The question here is which thickness of a film with (100) faces brings the band gap of ZrSO (P4/nmm) to 1.280 eV, within 0.040 eV. I ran LDA in CP2K to find it. I used structures relaxed with PBE as input for these calculations. The available runs cover 3.6, 9, 14.4 and 19.9 Å and nothing in between.

The first run, at 3.6 Å, gives 1.935 eV. My first run used a setting at one end of the available range, and the value came out too high. That left only the settings on one side. I ran 9 Å next, and it gave 1.562 eV. That moved toward the target without reaching it. Next is 19.9 Å, further on, which gives 1.059 eV. The runs at 9 Å and 19.9 Å bracket the target. Next is 14.4 Å, between the two: 1.261 eV. This lies close enough to the target of 1.280 eV, and I stopped after four runs.